At which strain along [11-20] under uniaxial stress does the mean nearest-neighbour distance of LiMg2 (P-3m1) come to 3.067 Å, within 0.001 Å? Calculations with PET-OMat-S in UPET 0.3.1 are used to answer this. Only the following settings can be computed: 0, +0.75, +1.5 and +2.25 %.

The initial run is at 0 %. It gives 3.080 Å.

The first run used the setting at one end of the range. Its value was too high. Only settings on one side are left, so +0.75 % is next. It gives 3.075 Å.

From a straight line through the two latest points, the target lies at about +1.95 %. At +2.25 %, the nearest setting, the result is 3.067 Å.

This meets the target within the tolerance. The search ends after three runs.